### Crystals that contain aluminium: locating a crystal with a chosen band gap

We search 10 crystals that contain aluminium for a band gap of 1.2 eV. The tolerance is 0.1 eV. Candidates are calculated one after the other with optB88-vdW in SIESTA. The crystal structures were relaxed with PBE beforehand.

Below, each candidate appears with its known mean atomic mass.

```json
[
  {"candidate": "ScAlGa2N4", "structure": "R3m", "mean atomic mass (u)": 33.43},
  {"candidate": "AlB5N6", "structure": "P31m", "mean atomic mass (u)": 13.76},
  {"candidate": "KTi2AlO6", "structure": "P4/mmm", "mean atomic mass (u)": 25.78},
  {"candidate": "ZnAlGaO4", "structure": "R3m", "mean atomic mass (u)": 32.30},
  {"candidate": "Nb4AlTe8", "structure": "F-43m", "mean atomic mass (u)": 109.19},
  {"candidate": "MnAl9CdMo", "structure": "P-6m2", "mean atomic mass (u)": 42.18},
  {"candidate": "LiAlS2", "structure": "R3m", "mean atomic mass (u)": 24.51},
  {"candidate": "Al3In3Sb4As2", "structure": "Cm", "mean atomic mass (u)": 88.52},
  {"candidate": "Al3InO6", "structure": "R3", "mean atomic mass (u)": 29.18},
  {"candidate": "Zn2Al3InO8", "structure": "Cm", "mean atomic mass (u)": 32.47}
]
```

In earlier results for crystals that contain aluminium, a smaller band gap mostly comes with a higher mean atomic mass. Candidates are chosen with this in mind.

We start with Zn2Al3InO8. It gives 2.3 eV.

Since the value is too high, we try MnAl9CdMo. Its mean atomic mass of 42.18 u is higher. The result is 0.0 eV.

The last two results suggest, by a linear estimate, a mean atomic mass of about 37.11 u. ScAlGa2N4 is closest among those left, at 33.43 u. It yields 1.2 eV.

This crystal is the one sought, and the search stops.